The question considered is which of 8 crystals that contain oxygen reaches a band gap of 0.59 eV, with a tolerance of 0.09 eV. The band gap is computed candidate by candidate, with PBEsol+D3(BJ) in VASP 6.6.1. Structural relaxation was carried out separately, with r2SCAN+D3(BJ), before the properties were computed.

Listed below is the mean atomic mass of each candidate, which is known beforehand.

```
candidate	mean atomic mass (u)
Te2H3C4NO (P-1)	30.57
H9C12S2NO (P2_1/c)	9.89
Cu2Bi2SeSO2 (P4mm)	86.01
H4C4NO (C2/c)	8.21
Ge2CO2 (I-4m2)	37.85
H10C14SNO (P2_1/c)	8.90
H16C11O2 (P-1)	6.22
H3C4S2NO (P-1)	13.20
```

Earlier results for crystals that contain oxygen show that those with a higher mean atomic mass mostly have a smaller band gap. This guides the choice of the next candidate.

The search starts with H16C11O2, which gives 2.75 eV. As the result exceeds the target, the next candidate should have a higher mean atomic mass. Cu2Bi2SeSO2, with 86.01 u, yields 0.38 eV. This result is too low. A crystal with a lower mean atomic mass is therefore next. This is Ge2CO2, with a mean atomic mass of 37.85 u. It gives 1.46 eV. The search closes here without a result. According to the results collected and the rule used to guide the search, a crystal meeting the aim would have a mean atomic mass from 37.85 u to 86.01 u, and no untried candidate lies in this range. The closest approach, 0.38 eV, belongs to Cu2Bi2SeSO2.